Dependence of the band gap of CaF2 (fluorite) on share of Ca replaced by Cd

At which share of Ca replaced by Cd does the band gap of CaF2 (fluorite) come to 4.122 eV, within 0.200 eV? We answer this with PBEsol calculations in VASP. Calculations are available only at 0, 25, 50, 75 and 100 %.

Starting at 0 %, we obtain 7.205 eV. The first run sat at the edge of the available settings and exceeded the target. The search therefore moved inward to 25 %, where the result was 4.986 eV. The last step went the right way, yet not far enough. A further run at 50 % gives 4.094 eV. This result lies within the tolerance, which ends the search after three runs. Interpolation between the runs places the exact value of 4.122 eV at about 49.2 %.